# Volume per atom among crystals that contain tin

Which of 9 crystals that contain tin has a volume per atom of 10.21 Å³, within a tolerance of 0.50 Å³? To answer this, the volume per atom is computed for each candidate in turn with SevenNet-l3i5 in SevenNet 0.13.0. For all candidates, the mean atomic mass is available beforehand and appears in the table that follows.

| candidate | mean atomic mass (u) |
|---|---|
| ZrHfGeSnO8 (Pm) | 49 |
| HfSn3O8 (C2/m) | 55 |
| AuSn2Sb2 (C222) | 136 |
| InAg9SnSb (P4mm) | 111 |
| LuPd2Sn (Heusler) | 127 |
| SnSeS (P4/mbm) | 77 |
| Cd3HgPd3Sn (Pm) | 122 |
| Ba4TiNbSn2O12 (I4/mmm) | 56 |
| Si2GeSnO8 (I-4m2) | 31 |

Prior results for crystals that contain tin suggest that the volume per atom is mostly larger where the mean atomic mass is higher, and the search makes use of this relation.

1. The first calculation concerns LuPd2Sn and yields a volume per atom of 18.97 Å³.
2. Since the value exceeds the target, the search turns to a crystal with a lower mean atomic mass, namely Ba4TiNbSn2O12 (56 u). The result is 14.38 Å³.
3. This result is too high, so a crystal with a lower mean atomic mass is taken next: Si2GeSnO8, whose mean atomic mass is 31 u. It gives 10.28 Å³.

The result matches the target of 10.21 Å³, so this crystal is the one sought, found after three runs.